Here the biaxial strain in the (001) plane serves as the setting to be tuned. The goal is a mean nearest-neighbour distance of 2.5116 Å for Si3GeSn2 (Imm2), within 0.0008 Å, as calculated with PBEsol in VASP. Each calculation must use one of the settings 0, +0.5, +1 and +1.5 %. Settings outside this list are not available.

The search begins at 0 %, which gives 2.4965 Å. It is known that stretching a crystal usually moves its atoms apart. With the current value too low, this fixes the side on which the next setting lies. The run at +0.5 % gave 2.5016 Å.

A linear estimate from the last two results points to about +1.48 %. The run at +1.5 %, the closest available setting, gives 2.5119 Å. The target was 2.5116 Å, and this result lies within the tolerance. The search therefore ends.